For TaSi2 (P6_222), the thickness of a film with (0001) faces giving a density of states near the Fermi level of 0.77 states/eV per atom within 0.01 states/eV per atom is searched for, using LDA as implemented in SIESTA 5.4.2. The geometries used here had been obtained beforehand by relaxation with PBE. The settings considered here are restricted to 6.6, 8.8, 11 and 13.2 Å.

The search is begun at 11 Å, where 0.73 states/eV per atom is found. Since the value is too low and the direction of change is not yet known, a second calculation is carried out at 13.2 Å, yielding 0.65 states/eV per atom. The direction of the previous step was incorrect. At 6.6 Å, on the other side, 0.86 states/eV per atom is obtained. The target lies between the results at 6.6 Å and 11 Å, so 8.8 Å is tried next, giving 0.76 states/eV per atom. The target is thus reached within the tolerance, and the search was completed after four runs.